Searching crystals that contain silicon for a target elastic constant C12

Among 12 crystals that contain silicon, we look for an elastic constant C12 of 45.3 GPa within 4.0 GPa. Candidates are run one after another with PET-OMat-S in UPET. Below, each candidate is listed with its formation energy from earlier calculations.

| candidate | formation energy (eV/atom) |
|---|---|
| NiRuSi (P-62m) | -0.3574 |
| CoPdSi (P-62m) | -0.5055 |
| Ta3Co3SiGe2 (P-6) | -0.4280 |
| TiSiSnC (P3m1) | 0.5574 |
| Si14GeSn (P-42m) | 0.0425 |
| TiNiSi (half-Heusler) | -0.7502 |
| SiSnP2 (P3m1) | -0.0337 |
| Co3Ni2Si10 (I4/mmm) | -0.4352 |
| ThRu2Si2 (I4/mmm) | -0.9290 |
| Ta2CoNiSi2 (R3m) | -0.4977 |
| Si5Pb3C4 (P3m1) | 0.7333 |
| Hf3Co3SiGe2 (P-62m) | -0.6868 |

Earlier results for crystals that contain silicon show that those with a higher formation energy mostly have a lower elastic constant C12. This guides the choice of candidates.

Starting from ThRu2Si2, the calculated elastic constant C12 is 146.6 GPa. Above target, so we choose a higher formation energy. Si14GeSn (0.0425 eV/atom) gives 52.7 GPa. The value lies above the target. Next is TiSiSnC, whose formation energy of 0.5574 eV/atom is higher, and it gives 48.4 GPa. With this result, the crystal that was looked for is found after three runs.